At what pressure is the linear thermal expansion coefficient at 300 K of CaF2 (fluorite) 15.12 ×10⁻⁶/K, to within 0.50 ×10⁻⁶/K? We find out with PET-OMAD-S calculations in UPET. Runs are possible only at 0, 4, 8 and 16 GPa.

The first try uses 0 GPa and yields 19.36 ×10⁻⁶/K. The opening run takes an extreme setting. Its value comes out too high, so only the settings on one side stay in play. Next is 8 GPa, which gives 11.58 ×10⁻⁶/K. The last two runs, joined by a straight line, point to about 4.4 GPa. The next run, at 4 GPa, the nearest available setting, gives 14.84 ×10⁻⁶/K. That is within the tolerance. The search ends after three runs.

This table collects the runs described above and keeps their original order.

```
pressure (GPa)  linear thermal expansion at 300 K (×10⁻⁶/K)
0                                                     19.36
8                                                     11.58
4                                                     14.84
```